**Biaxial strain in the (001) plane needed for a chosen mean nearest-neighbour distance in KLaZr2O6 (I-42m)**

We look for the biaxial strain in the (001) plane at which KLaZr2O6 (I-42m) has a mean nearest-neighbour distance of 2.216 Å. A deviation of up to 0.001 Å is accepted. Each run is a SevenNet-l3i5 calculation with SevenNet. Only the settings -3.6, -2.4, -1.2 and 0 % are available for runs.

At 0 %, the first calculation gives 2.226 Å. So far the result is too high. From physics, stretching a crystal usually moves its atoms apart. The next setting is chosen on the side this points to. -1.2 % gives 2.216 Å. This value is close enough to the target of 2.216 Å. The search took two runs.